We are looking for a crystal among 13 crystals that contain gallium with a minimum direct gap of 1.0 eV, give or take 0.2 eV. Each candidate is calculated in turn with G0W0@r2SCAN in VASP 6.6.1. Before these calculations, all structures were relaxed with HSE06.

For each candidate the mean atomic mass is already available:

\begin{tabular}{lr}
\hline
candidate & mean atomic mass (u) \\
\hline
Li3AlGa2O6 (Cm) & 24 \\
Sc3Ga3WO12 (R3) & 38 \\
GaBN2 (P3m1) & 27 \\
AlGa2As2P (Imm2) & 58 \\
Sc3Al4GaN8 (Cm) & 27 \\
Al2Ga3As5 (Imm2) & 64 \\
Ga4C3 (R-3m) & 45 \\
Ga2B3N5 (Cm) & 24 \\
Ga2Ag2TeSe3 (C2) & 90 \\
ScGaO3 (Pmn2\_1) & 33 \\
Ga4CdSb4Se (R3m) & 96 \\
La2ScGaO6 (C2/m) & 49 \\
GaAlP2 (P3m1) & 40 \\
\hline
\end{tabular}

Among crystals that contain gallium, a higher mean atomic mass has mostly gone together with a smaller minimum direct gap in earlier results, which helps guide the choice here. The first candidate is GaBN2, and its minimum direct gap comes out as 5.0 eV. Too high, so the next candidate should have a higher mean atomic mass. We take Ga2Ag2TeSe3 (90 u) and get 1.4 eV. The result is above the target, so we move to a higher mean atomic mass and try Ga4CdSb4Se, at 96 u. It gives 1.0 eV. This crystal meets the target of 1.0 eV within the tolerance, and the search ends.